Among 9 crystals of space group P6_3mc that contain selenium, we seek one whose minimum direct gap is 1.6 eV within 0.1 eV, calculating candidates one by one with PBE in VASP 6.6.1.

For each candidate the formation energy has been computed before, and the results are set out here.

| candidate | formation energy (eV/atom) |
|---|---|
| MgZnSe2 | -0.966 |
| MgHgSe2 | -0.712 |
| K6ZnSe4 | -1.085 |
| CdPbSeS | -0.494 |
| MgCd2Se3 | -0.829 |
| Cd2SeS | -0.619 |
| Zn2SeS | -0.741 |
| ZnCdSe2 | -0.639 |
| Cd3Te2Se | -0.495 |

Among crystals of space group P6_3mc that contain selenium, a higher formation energy has generally gone together with a smaller minimum direct gap in earlier results. The search makes use of this. The calculation for Cd2SeS, the first candidate, yields 0.7 eV. As the result falls short of the target, the next candidate should have a lower formation energy. MgZnSe2, with -0.966 eV/atom, yields 1.6 eV. The target of 1.6 eV is matched to within the tolerance, and the search among the crystals stops here.